The goal: among 11 crystals of space group F-43m, find a Fermi velocity of 5.511 ×10⁵ m/s. Within 0.300 ×10⁵ m/s is fine. The Fermi velocity comes from PBEsol, run in Quantum ESPRESSO 7.5, candidate by candidate.

The table below shows the volume per atom for each candidate. We have these from earlier calculations.

```
candidate,volume per atom (Å³)
BeFeCoSi,9.380
Li2InRh,15.025
ScAlCdCu,16.729
NaInPtPb,20.292
Cu2AuSn,15.645
LiInPtPb,18.847
Zn2CdPb,20.860
FeCoNi2,10.686
NiAg2Sn,16.053
InFeAgPd,15.887
InNi2Au,14.472
```

We look at earlier results for crystals of space group F-43m. Those with a larger volume per atom mostly show a higher Fermi velocity. So we choose with that in mind.

Start with FeCoNi2. It comes out at 2.346 ×10⁵ m/s. Below target. Next is Li2InRh, whose volume per atom is larger, at 15.025 Å³. We get 7.612 ×10⁵ m/s. From the last two points, a straight line gives a volume per atom of roughly 13.294 Å³. InNi2Au is closest among the rest, at 14.472 Å³. We get 5.469 ×10⁵ m/s. Good. This is the crystal we wanted.